Target: a mean nearest-neighbour distance of 2.2709 Å, within 0.0400 Å. Candidates: 14 crystals of space group P-3m1 that contain silicon. Method: SevenNet-l3i5 in SevenNet, one candidate at a time. The table lists the mean atomic mass of each candidate. These values are already known.

| candidate | mean atomic mass (u) |
|---|---|
| SiCO4 | 17.35 |
| HfSiO4 | 45.10 |
| Co2RuSi6 | 43.05 |
| Zr3Mo3Si2C4 | 55.48 |
| ZnCu2SiO4 | 35.57 |
| Fe2Si | 46.59 |
| Mg2ZrHfSi2 | 62.42 |
| TiSiO4 | 23.32 |
| SnSiO4 | 35.13 |
| Ti3Mo3Si2C4 | 44.64 |
| ZrSiO4 | 30.55 |
| SrAl2Si2 | 39.55 |
| Ir2Si3 | 93.74 |
| Cu2HgSiO4 | 52.47 |

Among crystals of space group P-3m1 that contain silicon, a higher mean atomic mass mostly goes with a larger mean nearest-neighbour distance. Earlier results show this, and the search uses it.

1. Candidate 1 is Ir2Si3, with a result of 2.4405 Å.
2. Too high. We pick a candidate with a lower mean atomic mass, Zr3Mo3Si2C4 (55.48 u). The result is 2.2868 Å.

The search is complete. This is the crystal it was looking for.